We searched 8 crystals of space group P-3m1 that contain oxygen for a net spin moment per atom of 2.0 μB (within 0.1 μB). The net spin moment per atom of each candidate was computed in turn with PBE in FLEUR. The crystal structures had been relaxed with PBEsol before these calculations. The density of states near the Fermi level of each candidate is known from earlier calculations and is listed below.

```
candidate  DOS within 0.2 eV of the Fermi level (states/eV per atom)
ScTiAl2O6                                                        0.2
Eu2O3                                                            1.5
Dy2O3                                                            4.9
Na2CuO2                                                          1.0
FeNi2O3                                                          0.8
Li2FeO2                                                          0.3
Nd2O3                                                            4.4
Nd2TeO2                                                          4.8
```

For crystals of space group P-3m1 that contain oxygen, earlier results indicate that the net spin moment per atom is mostly larger where the density of states near the Fermi level is higher. We rely on this when choosing candidates.

1. We begin with Nd2TeO2, whose net spin moment per atom comes out at 1.2 μB.
2. The result falls short of the target, which points to a higher density of states near the Fermi level. We therefore take Dy2O3 (4.9 states/eV per atom) and obtain 2.0 μB.

This meets the target of 2.0 μB within the tolerance, so the search ends with this crystal.